**Selecting a crystal by its maximum zone-centre phonon frequency without LO shift from among crystals that contain cobalt**

Which of 11 crystals that contain cobalt has a maximum zone-centre phonon frequency without LO shift of 493.27 cm⁻¹, within 10.00 cm⁻¹? The maximum zone-centre phonon frequency without LO shift is calculated for one candidate at a time, with PET-OMat-S in UPET 0.3.1.

Values of the mean nearest-neighbour distance from earlier calculations are available for all candidates and are listed below.

<table>
<tr><th>candidate</th><th>structure</th><th>mean nearest-neighbour distance (Å)</th></tr>
<tr><td>CoIr2Ru3</td><td>P-3m1</td><td>2.639</td></tr>
<tr><td>FeCoPd2</td><td>Pmmm</td><td>2.668</td></tr>
<tr><td>Co2BrN</td><td>P3m1</td><td>1.981</td></tr>
<tr><td>La2Co2I</td><td>P-6m2</td><td>2.839</td></tr>
<tr><td>ZnFeCo2</td><td>P4/mmm</td><td>2.451</td></tr>
<tr><td>Al3CoRh4</td><td>P3m1</td><td>2.538</td></tr>
<tr><td>CdCo3O4</td><td>P-4m2</td><td>2.030</td></tr>
<tr><td>CoCu</td><td>R-3m</td><td>2.492</td></tr>
<tr><td>Hf2CoNi3Si4</td><td>Cm</td><td>2.378</td></tr>
<tr><td>NbCoSi</td><td>P-62m</td><td>2.451</td></tr>
<tr><td>Co2Pt2SiGe3</td><td>Pm</td><td>2.377</td></tr>
</table>

Since earlier results for crystals that contain cobalt show that a larger mean nearest-neighbour distance mostly comes with a lower maximum zone-centre phonon frequency without LO shift, the candidates are chosen with this in mind.

1. The calculation for Co2Pt2SiGe3, the first candidate, yields 375.92 cm⁻¹.
2. Too low. We move to a smaller mean nearest-neighbour distance and take CdCo3O4, whose mean nearest-neighbour distance is 2.030 Å. The result is 496.29 cm⁻¹.

With this value the target of 493.27 cm⁻¹ is met within the tolerance, and this crystal is taken as the one sought.